**Screening of crystals of four elements for a target volume per atom**

Among 15 crystals of four elements, one with a volume per atom of 16.25 Å³, within 0.30 Å³, is to be found. Candidates are calculated one at a time with r2SCAN in VASP.

The mean atomic mass of each candidate is already known and is listed below.

| candidate | structure | mean atomic mass (u) |
|---|---|---|
| Al4CoNiPt2 | Pm | 76.96 |
| LaScAl2O6 | I-42m | 33.38 |
| NaScW2O8 | I-4 | 46.97 |
| Y3In2BN6 | P4mm | 49.27 |
| HfSi2GeO8 | C2/m | 36.27 |
| V2Fe2BiSb | P-4m2 | 90.72 |
| CsAlSiO4 | P6_3 | 36.00 |
| Sc2GaInN4 | Pmmm | 41.31 |
| Ba2PdPbO4 | I4/mmm | 81.53 |
| Li4Nb4SO7 | Cm | 33.96 |
| CdPbTeS | R3m | 119.82 |
| CaZrAl2O6 | P4/mmm | 28.13 |
| HfVW2Si4 | Pmm2 | 88.68 |
| Hf2NbNiSi4 | Pm | 77.61 |
| ScCu2IN2 | P-6m2 | 54.49 |

Earlier results for crystals of four elements show that those with a higher mean atomic mass mostly have a larger volume per atom. This was used to guide the choice.

1. Li4Nb4SO7 is calculated first. Its volume per atom comes out as 10.38 Å³.
2. Below target, so the next candidate has a higher mean atomic mass: Al4CoNiPt2 at 76.96 u, giving 13.19 Å³.
3. To bring the result up, HfVW2Si4 is calculated next, with a higher mean atomic mass of 88.68 u. It gives 15.09 Å³.
4. A straight line through the last two points meets the target at a mean atomic mass of about 95.84 u. V2Fe2BiSb is taken as nearest, at 90.72 u, and gives 16.45 Å³.

The target of 16.25 Å³ is met by this crystal. The search is complete after four runs.